Using PBEsol in the unnamed plane-wave code, I searched for the biaxial strain in the (001) plane at which the calculated in-plane stress of SrSc2HfO6 (Imm2) equals 2.3 GPa to within 0.3 GPa. Calculations can be carried out only at the following settings: -1.5, -0.75, +0.75 and +1.5 %.

The first run, at −0.75 %, gave −1.7 GPa.

The value obtained so far was too low. Since more stretching needs more tensile stress, I chose +1.5 % as the next setting, which gave 3.1 GPa.

The target lies between the results at −0.75 % and +1.5 %, so I next ran at +0.75 %, between the two, and obtained 1.6 GPa.

For the adjacent settings +0.75 % and +1.5 %, the results enclose 2.3 GPa but remain outside the tolerance. I found the closest agreement for +0.75 %, with 1.6 GPa. Linear interpolation between +0.75 % and +1.5 % suggests that the target corresponds to about +1.10 %.